At which thickness of a film with (001) faces does the mean nearest-neighbour distance of HfO2 (P2_1/c) come to 1.9916 Å? The tolerance is 0.0020 Å. To answer this, I ran PBE calculations in Quantum ESPRESSO. We were limited to runs at 5.2, 7.9, 10.5 and 13.1 Å.

The search begins at 13.1 Å. Here the result is 2.0345 Å. A value above the target at the end of the range leaves only one direction open. The run with 7.9 Å comes next and gives 2.0008 Å. The last step went the right way but not far enough. The next run is therefore at 5.2 Å, further on. It gives 1.9916 Å. This is within the tolerance. The search is complete.